Search over share of K replaced by Li for a given transverse speed of sound in KI (rock salt)

PBEsol calculations in VASP 6.6.1 are used to find at which share of K replaced by Li the transverse speed of sound of KI (rock salt) equals 1.440 km/s, within 0.020 km/s. The accessible settings are limited to 0, 25, 50, 75 and 100 %, and no intermediate values can be run.

Starting at 50 %, the result is 1.515 km/s. To find the direction, a second run is made at 75 %, because the first value is too high. The result is 1.645 km/s.

Drawing a straight line through the last two results points to about 36 %. At 25 %, the nearest setting available, the result is 1.435 km/s. This is within the tolerance of the target, and the search ends.

Below, each run described above appears in the sequence in which it was performed.

| share replaced (%) | transverse speed of sound (km/s) |
|---|---|
| 50 | 1.515 |
| 75 | 1.645 |
| 25 | 1.435 |